The search looks among 9 crystals of space group Cm for one with a transverse speed of sound of 3.5 km/s, within 0.1 km/s. Each candidate is calculated in turn with MACE-MPA-0 in MACE.

For all candidates, the mean atomic mass is known in advance. The values are as follows.

| candidate | mean atomic mass (u) |
|---|---|
| Cu4SiSnTe6 | 97.21 |
| Al4In2As5P | 61.93 |
| MgCd4Te4S | 101.64 |
| Al2Ga4Sb3P3 | 65.92 |
| Si5GeSn2C2 | 47.45 |
| GdGa3O6 | 46.24 |
| GdAl2GaO6 | 37.69 |
| AlGa2In2Sb3As2 | 91.12 |
| MgGeO3 | 28.99 |

For crystals of space group Cm, earlier results link a higher mean atomic mass with a lower transverse speed of sound in most cases. The choice of the next candidate followed this rule. The first calculation, for AlGa2In2Sb3As2, gives 2.1 km/s. This lies below the target. A lower mean atomic mass is needed. MgGeO3 has 28.99 u and gives 3.5 km/s. This is the crystal that was looked for. No further crystals were checked.